We seek, among 10 single layers that contain sulfur, a crystal with an electron affinity of 3.63 eV. A deviation of 0.07 eV is accepted. Each candidate is calculated separately with HSE06@PBE, using GPAW. Before these calculations, all structures were relaxed with PBE+D3(BJ). For each candidate, the band gap has already been calculated. We collect these values here.

```
candidate   band gap (eV)
Bi4Se3S3              1.5
NbSeSBr2              2.3
Ga3InSe2S2            2.8
NbS2Cl2               2.5
ZrHf2S6               2.1
ZrSn2S6               1.9
In2S3                 1.8
Li3AlGa2S6            3.8
ZrS2                  2.1
WMo3S8                2.4
```

We draw on earlier results for single layers that contain sulfur. In these, a larger band gap usually comes with a smaller electron affinity. The search is guided accordingly.

A first calculation, for ZrHf2S6, gives an electron affinity of 4.81 eV.

This is too high. The next candidate should have a larger band gap. We take NbS2Cl2, with a band gap of 2.5 eV. It gives 3.44 eV.

The last two results define a straight line. It reaches the target at a band gap of about 2.4 eV. Among those left, WMo3S8 is closest, at 2.4 eV, and gives 3.64 eV.

This is the crystal we were looking for.